This search covers 8 crystals of space group P4/mmm. The target net spin moment per atom is 1.66 μB, within 0.03 μB. Candidates are calculated one after the other with vdW-DF-C09 in SIESTA 5.4.2. The structures used here come from a relaxation with PBE. That step came first. Table: density of states near the Fermi level for each candidate, from earlier calculations.

```
candidate    DOS within 0.2 eV of the Fermi level (states/eV per atom)
FeNi                                                               0.6
FeNiAu2                                                            1.3
FeNiPt2                                                            0.9
FeCo2Ni                                                            1.0
Fe2Co2N                                                            0.9
FePt                                                               0.7
FeNiIr2                                                            1.3
Fe5Co2Ni2Pd                                                        1.1
```

Earlier data on crystals of space group P4/mmm: density of states near the Fermi level and net spin moment per atom mostly move in opposite directions. So a higher density of states near the Fermi level points to a smaller net spin moment per atom. This guides the selection.

FeNiAu2 is calculated first. The net spin moment per atom is 0.93 μB.

Too low. So the next candidate has a lower density of states near the Fermi level. This is FeNiPt2, at 0.9 states/eV per atom. Result: 1.19 μB.

The result is too low. Next is a crystal with a lower density of states near the Fermi level: FeNi, with 0.6 states/eV per atom. It gives 1.64 μB.

This is the crystal we were looking for. No further candidate is needed.